**Tuning the volume per atom of AgIrRu2 (Pmm2) by biaxial strain in the (001) plane**

Goal: a volume per atom of 14.18 Å³ for AgIrRu2 (Pmm2), within 0.01 Å³, by choice of biaxial strain in the (001) plane. The runs are done with PBEsol in VASP. Only the settings -1, -0.5, 0, +0.5 and +1 % are available for runs.

A first run at 0 % returns 14.32 Å³. It is known that stretching a crystal usually gives it more volume. The value so far is too high, so the next run uses -1 %, with a result of 14.18 Å³. This falls within the tolerance. The search is complete after two runs.